Which biaxial strain in the (10-10) plane gives BN (wurtzite) the wanted basal-plane lattice thermal conductivity at 300 K

The target was a basal-plane lattice thermal conductivity at 300 K of 666 W/(m K) for BN (wurtzite), within 10 W/(m K), reached by varying the biaxial strain in the (10-10) plane. The calculations used PBEsol in VASP 6.6.1. Runs were possible only at -2, -1, 0, +1 and +2 %.

The search started at 0 %, which gave 741 W/(m K).

Too high, but one point did not fix the direction. A second run at +1 % gave 661 W/(m K).

The tolerance was met at this point, and the search for 666 W/(m K) was complete.